I want the biaxial strain in the (100) plane at which the volume per atom of CaTiSiO5 (C2/c) reaches 11.66 Å³, within 0.04 Å³. I calculate it with rigid-ion Morse in LAMMPS 22 Jul 2025. The available settings are 0, +1.5, +3 and +4.5 %, and nothing in between.

First run, at +3 %: 12.21 Å³.
The value so far is too high. Since stretching a crystal usually gives it more volume, I moved to +1.5 %, which gave 11.94 Å³.
From a straight line through the last two runs: about -0.1 %. Next run at 0 %, the closest I can use. Result: 11.69 Å³.
That meets the target of 11.66 Å³, and I end the search.